The strain along [1-100] under uniaxial stress at which HfNb2Mo3N6 (P3m1) reaches the wanted density

For HfNb2Mo3N6 (P3m1), we want a density of 9.52 g/cm³ (within 0.01 g/cm³) and ask which strain along [1-100] under uniaxial stress gives it. Calculations with r2SCAN in VASP were used to find out. Our choice was restricted to the settings we could actually run, which were -3, -1.5, 0, +1.5 and +3 %.

The first run, at 0 %, gives 9.65 g/cm³. Since stretching a crystal usually lowers its density and our value was too high, it made sense to try +1.5 % next. That run gave 9.58 g/cm³. The linear estimate from the last two runs is about +2.8 %. We used +3 %, the nearest available setting, which gives 9.51 g/cm³. That lies within the tolerance of the target, so no more runs are needed.